# Picking one of the crystals that contain tin to match a band gap

Target: band gap equal to 4.7 eV within 0.1 eV, among 11 crystals that contain tin. Method HSE12s, code unnamed, one candidate per run. Before these calculations, all crystal structures were relaxed with r2SCAN.

Mean atomic mass is available for all candidates beforehand:

<table>
<tr><th>candidate</th><th>mean atomic mass (u)</th></tr>
<tr><td>SnS2 (I-42d)</td><td>60.9</td></tr>
<tr><td>PtSnSb (Pmn2_1)</td><td>145.2</td></tr>
<tr><td>SnSe2 (I-42d)</td><td>92.2</td></tr>
<tr><td>AuSnSb (Pmn2_1)</td><td>145.8</td></tr>
<tr><td>Sn2Se3S (C2)</td><td>84.4</td></tr>
<tr><td>SnSeS (I2_12_12_1)</td><td>76.6</td></tr>
<tr><td>CuSnSb (Pmn2_1)</td><td>101.3</td></tr>
<tr><td>NiSnSb (Pmn2_1)</td><td>99.7</td></tr>
<tr><td>HfGe2SnO8 (I-4)</td><td>47.5</td></tr>
<tr><td>Sn2SeS3 (C2)</td><td>68.8</td></tr>
<tr><td>InCuSn2 (P4/mmm)</td><td>103.9</td></tr>
</table>

For crystals that contain tin, previous results show a trend: higher mean atomic mass, mostly smaller band gap. The choice of candidates follows it.

Starting with SnS2, the band gap comes out as 3.0 eV.

Since the value is too low, a lower mean atomic mass is needed. HfGe2SnO8, with 47.5 u, gives 4.7 eV.

This crystal meets the target within the tolerance. Total: two runs.